The task is to pick, from 10 crystals of space group Amm2 that contain antimony, a crystal with a density of 4.42 g/cm³ within 0.20 g/cm³. We calculate the density with PET-OMAD-S in UPET 0.3.1, one candidate at a time.

The mean atomic mass of each candidate is already known and is listed below.

```
candidate    mean atomic mass (u)
In7Au4Sb                      143
Ca2AlSb                        57
Al4SbP3                        40
AlIn3Sb2P2                     85
Ca2CdSb                        79
In2Cu3Sb                       90
Al2In2Sb3As                    90
In4SbP3                        84
B8SbAsP6                       29
CdSnSbCl                       97
```

Since earlier results for crystals of space group Amm2 that contain antimony show that a higher mean atomic mass mostly goes with a higher density, this trend serves as a guide in the search.

The search opens with AlIn3Sb2P2, whose density is 4.97 g/cm³. Being above the target, this points to a lower mean atomic mass, so we try Ca2CdSb at 79 u. It yields 4.53 g/cm³. It matches the target of 4.42 g/cm³, and the search stops with this crystal.